For YScTa2O8 (P2), the biaxial strain in the (001) plane was sought at which the calculated mean nearest-neighbour distance equals 1.964 Å within 0.001 Å. All runs used AM05 in SIESTA 5.4.2. Only the settings -1.6, -0.8, 0, +0.8 and +1.6 % were accessible in the calculations.

The search begins at 0 %, where the result is 1.961 Å.

Given that stretching a crystal usually moves its atoms apart, and that the value so far is too low, the next setting is +1.6 %. It gives 1.966 Å.

From a straight line through the two most recent results, the target should be met at roughly +0.96 %. At +0.8 %, the nearest available setting, the result is 1.964 Å.

This lies within the tolerance, so the search ends here.